We search among 10 crystals of three elements for one with a maximum zone-centre phonon frequency without LO shift of 804.3 cm⁻¹ within 20.0 cm⁻¹, computing one candidate after the other with PBEsol in VASP. Earlier calculations supply the bulk modulus for all candidates. We list them in the table below.

```
candidate                  bulk modulus (GPa)
Al2CS (I-42d)                          116.90
Cu3AgCl4 (P-43m)                        55.98
ScTiN2 (P4/mmm)                        253.07
ZrV3C4 (Pm-3m)                         284.58
MgCd2Se3 (P3m1)                         50.62
AgAuSe (Cmcm)                           39.64
Ti3Ni2Mo (P4/mmm)                      171.18
MgCuSn (half-Heusler)                   72.29
TaAgO3 (cubic perovskite)              222.56
TaPtSi (Pnma)                          243.90
```

To choose candidates, we use a trend from earlier results: among crystals of three elements, a higher bulk modulus mostly comes with a higher maximum zone-centre phonon frequency without LO shift.

1. First we compute Al2CS and find a maximum zone-centre phonon frequency without LO shift of 762.3 cm⁻¹.
2. That is too low, so we take a crystal with a higher bulk modulus: TaAgO3, with 222.56 GPa. It gives 562.4 cm⁻¹.
3. The rule of thumb fails for TaAgO3: its result moves away from the target. The bulk modulus is not all that counts, and the search continues. We need a higher bulk modulus and take ZrV3C4, with 284.58 GPa. It returns 803.6 cm⁻¹.

With this the target 804.3 cm⁻¹ is reached, and this crystal is our answer. The search uses three runs.